The aim is to find the biaxial strain in the (001) plane at which HfNiGe (half-Heusler) has a volume per atom of 16.4 Å³, within 0.1 Å³. The volume per atom is calculated with PBE in GPAW 26.7.0. The settings at which a run can be performed are -2, -1, 0, +1 and +2 %, and no intermediate values are available.

The search starts at 0 %, which gives 16.8 Å³.
So far the result is too high. It is known that stretching a crystal usually gives it more volume. The next setting is therefore -2 %, and it yields 16.4 Å³.
This is within the tolerance of the target, and the search stops after two runs.